The target is a volume per atom of 12.799 Å³ for BiFeO3 (R3c), within 0.020 Å³, and the setting to find is the strain along [0001] under uniaxial stress. The runs used r2SCAN in VASP 6.6.1. We can only run the calculations at 0, +1, +2 and +3 %.

The first setting is +1 %. The result is 12.736 Å³.

The value so far is too low. Since stretching a crystal usually gives it more volume, the next run was +2 %, which gave 12.836 Å³.

No setting reaches the target of 12.799 Å³ within the tolerance. The target lies between the results for +1 % and +2 %, which are neighbouring settings, but neither result is close enough. The closest is +2 %, at 12.836 Å³. A straight line between the two results reaches 12.799 Å³ at about +1.6 %.